### Using the share of Ga replaced by Al to reach a given lattice parameter a for GaInN2 (P3m1)

We look for the share of Ga replaced by Al that brings the lattice parameter a of GaInN2 (P3m1) to 3.3782 Å, with a tolerance of 0.0030 Å, using PET-OMat-S calculations in UPET 0.3.1. Calculations can only be run at the following settings: 0, 33.3, 66.7 and 100 %.

We start at 0 %, which gives 3.3984 Å.

At the extreme setting the value is too high. With no setting further out to try, the search has to continue on the opposite side, and 33.3 % is the next candidate. Its result is 3.3785 Å.

As this falls within the tolerance, we stop the search, having made two runs in total.